Calculations with PBEsol+D3 in SIESTA 5.4.2 are used to find the share of B replaced by Al at which the volume per atom of BP (zinc blende) comes to 11.41 Å³, within 0.40 Å³. The available runs cover 0, 25, 50, 75 and 100 % and nothing in between.

A first run at 50 % returns 15.76 Å³. The result lies above the target, and one run cannot tell whether to raise or lower the setting. A second run at 25 % probes this and gives 13.79 Å³. The result is closer, but not yet at the target, so we continue to 0 % and get 11.66 Å³. This result falls inside the tolerance, and the search stops here.